Which of 10 crystals that contain aluminium attains an elastic constant C33 of 290.4 GPa, within a tolerance of 10.0 GPa? Candidates are calculated in turn, at the MACE-MPA-0+D3(BJ) level in MACE 0.3.16. For each candidate the volume per atom has been computed before, and the results are set out here.

| candidate | structure | volume per atom (Å³) |
|---|---|---|
| AlIn3O6 | R3 | 11.682 |
| Al4GaSb4P | R3m | 26.859 |
| AlSe | R3m | 24.531 |
| AlGaB2N4 | P-6m2 | 10.872 |
| Al4InSb4P | I-4 | 27.608 |
| Al2GaInP4 | P-4m2 | 21.550 |
| Al2PN | P-6m2 | 15.681 |
| AlSiCN | P3m1 | 10.358 |
| GaAlN2 | P3m1 | 10.955 |
| LuAl2CNO | R-3m | 11.641 |

Earlier results for crystals that contain aluminium show that those with a larger volume per atom mostly have a lower elastic constant C33, and this guides the choice of candidate. Starting with Al4InSb4P, one obtains an elastic constant C33 of 78.2 GPa. As the result falls short of the target, the next candidate should have a smaller volume per atom. Al2PN, with 15.681 Å³, yields 117.3 GPa. Being too low, the result points towards a smaller volume per atom. The choice falls on AlSiCN (10.358 Å³), which gives 505.7 GPa. On a linear estimate from the last two results, the target corresponds to a volume per atom of roughly 13.309 Å³. The closest remaining candidate is AlIn3O6, at 11.682 Å³, which yields 241.0 GPa. Joining the last two results by a straight line suggests a volume per atom near 11.435 Å³. Among those left, LuAl2CNO (11.641 Å³) is the nearest and gives 286.5 GPa. This is the crystal that was sought, and the search ends after five runs.